### A target band gap among crystals that contain hafnium

Calculations with rev-vdW-DF2 in CP2K are made one candidate at a time, to find which of 12 crystals that contain hafnium has a band gap of 0.327 eV, within 0.030 eV. The atoms sit where a prior relaxation with PBE+D3(BJ) placed them.

Already on hand for all candidates is the mean atomic mass, given below.

```
candidate	structure	mean atomic mass (u)
ZrHfSnS6	P3m1	65
Hf2TeSe3	P-3m1	120
HfSeS	P2_1/m	97
Hf3Te4	R-3m	149
ZrHfS4	C2/m	66
Hf4TeSe3S4	Cm	101
ZrHf4Ti3S16	P-3m1	61
Hf4TeSe7	Pm	116
ZrHfSeS3	Pm	74
HfW2MoS8	P3m1	75
Hf4Te3S5	Pm	105
HfPt2SnS8	C2/m	79
```

Previous results offer a hint for crystals that contain hafnium: where the mean atomic mass is higher, the band gap is mostly smaller.

A calculation for ZrHfS4 opens the search and yields 0.732 eV. Since the value is above the target, Hf4TeSe3S4 follows, its mean atomic mass of 101 u being higher. It returns 0.275 eV. By a linear estimate from the last two results, the target lies near a mean atomic mass of 97 u. The closest remaining candidate is HfSeS, at 97 u, which yields 0.581 eV. After three runs, the search ends without a match. Judging by the results so far and the rule that steered the search, the crystal being sought should have a mean atomic mass between 97 u and 101 u, yet none of the untried candidates falls in that range. The nearest result came from Hf4TeSe3S4, at 0.275 eV.